Problem: at which pressure does the minimum direct gap of K3Sb (Fm-3m) reach 2.52 eV, within 0.02 eV? Calculations with mBJ in VASP answer this. The crystal structures had been relaxed with PBEsol beforehand. The set of settings for which results can be obtained is limited to 0, 0.5, 1 and 1.5 GPa.

At 0 GPa, the first run yields 2.08 eV. The first run lies at a limit of the range, and its result is too low. Only one direction is left. The run at 0.5 GPa gives 2.24 eV.

The linear estimate from the last two runs is about 1.37 GPa. The next run is at the nearest setting, 1.5 GPa, and gives 2.51 eV. The result lies within the tolerance, and the search stops here, after three runs.